Calculations with PET-OMat-S in UPET, done one candidate at a time, were used to find which of 12 crystals of space group R-3m has a Young's modulus of 40.70 GPa, within 10.00 GPa.

Earlier calculations give the following mean nearest-neighbour distances for the candidates:

```
candidate	mean nearest-neighbour distance (Å)
Ac4CdHgGe2	3.4367
Zr5HfN8	2.1358
Ga6InN7	2.1584
CdPb3S4	2.9159
MnFe2CoNi12	2.4822
FeRu	2.6190
Y2Sc3N5	2.3216
Zr5C2N3	2.3106
Zr2Si3GeN8	1.9670
GaAuO2	2.0480
FeCu	2.5161
Sr2PCl	3.0652
```

For crystals of space group R-3m, previous results show a trend: larger mean nearest-neighbour distance, mostly lower Young's modulus. The choice of candidates follows it.

First candidate: Y2Sc3N5, with a Young's modulus of 311.78 GPa.

The result is too high. Sr2PCl, whose mean nearest-neighbour distance is 3.0652 Å and so larger, gives 43.96 GPa.

This crystal meets the target within the tolerance. Total: two runs.